For C (diamond), the biaxial strain in the (001) plane is sought at which the volume per atom comes to 5.82 Å³, with a tolerance of 0.02 Å³. Each run uses PBEsol as implemented in ABINIT 10.8.3. The available runs are restricted to the settings -2, -1, 0, +1 and +2 %.

The initial run is made at 0 % and gives 5.63 Å³.

It is known that stretching a crystal usually gives it more volume. With the present value too low, the appropriate next setting is +2 %, and it gives 5.83 Å³.

This lies within the tolerance, and the search is complete after two runs.

An interpolation between the runs gives about +1.90 % for exactly 5.82 Å³.